**Volume per atom of SrHfO3 (cubic perovskite) as a function of pressure**

Runs with PBEsol in GPAW 26.7.0 are used to find the pressure at which SrHfO3 (cubic perovskite) reaches a volume per atom of 13.77 Å³. A deviation of up to 0.03 Å³ is accepted. Calculations can be done for 0, 2, 4 and 8 GPa and for no other setting.

The first run, at 0 GPa, gives 13.93 Å³. So far the result is too high. Since pressure lowers the volume per atom, the next run uses 2 GPa. The result is 13.78 Å³. This result meets the target. The search stops after two runs.